## Finding the biaxial strain in the (0001) plane at which ZrHf2Se5S (P3m1) reaches a target mean nearest-neighbour distance

We want the biaxial strain in the (0001) plane at which ZrHf2Se5S (P3m1) has a mean nearest-neighbour distance of 2.659 Å. A tolerance of 0.001 Å is allowed. The runs use vdW-DF-C09 in SIESTA. The available settings are -1.6, -0.8, 0, +0.8 and +1.6 %. No other values can be run.

The first run is at 0 %. It gives 2.650 Å.

So far the value is too low. Physics helps here: stretching a crystal usually moves its atoms apart. The next run therefore uses +0.8 % and gives 2.656 Å.

The last step went the right way, but not far enough. So we go further, to +1.6 %. This gives 2.663 Å.

We stop here with no setting found. The results for +0.8 % and +1.6 % lie on either side of 2.659 Å, and no setting lies between them. Both miss the tolerance. The closest result is 2.656 Å, from +0.8 %. The target would be reached at about +1.14 % on a straight line.